Among 11 crystals of space group P2/m, a crystal is sought whose volume per atom equals 32.591 Å³ to within 0.600 Å³. Candidates are calculated one after the other with PBE in the unnamed plane-wave code.

For all candidates, the mean atomic mass is available beforehand. The values are as follows.

| candidate | mean atomic mass (u) |
|---|---|
| In5Sb3As2 | 108.92 |
| Ca2H5 | 12.17 |
| GaBiSe4 | 99.10 |
| Al | 26.98 |
| Si2Te3 | 87.79 |
| In8H | 102.17 |
| Sn7O16 | 47.26 |
| C | 12.01 |
| Te | 127.60 |
| AlGeSbH2 | 44.68 |
| TiAl5 | 30.46 |

For crystals of space group P2/m, earlier results indicate that the volume per atom is mostly larger where the mean atomic mass is higher. The choice of the next candidate follows this.

1. For GaBiSe4, the first candidate, the calculated volume per atom is 27.881 Å³.
2. With the value too low, In5Sb3As2 is chosen next for its higher mean atomic mass of 108.92 u. Its result is 27.004 Å³.
3. The result for In5Sb3As2 moved away from the target, contrary to the rule of thumb, so the mean atomic mass is evidently not the only factor. The search continues. As the value falls short of the target, the next candidate is chosen with a higher mean atomic mass. This is Te (127.60 u), which yields 32.891 Å³.

This crystal is therefore the one sought, and the search ends.